The aim was to find the biaxial strain in the (0001) plane at which the mean nearest-neighbour distance of MgCdTe2 (R3m) reached 2.842 Å, within 0.001 Å. This was determined by calculations with PET-OMat-S in UPET 0.3.1. The calculations were restricted to -0.75, 0, +0.75 and +1.5 %, and no other settings were available.

A first calculation was carried out at 0 % and gave 2.833 Å.

The current value was too low, and because stretching a crystal usually moves its atoms apart, the search turned to the side this implied. At +1.5 % the result was 2.842 Å. This met the target of 2.842 Å within the tolerance, and no further runs were made.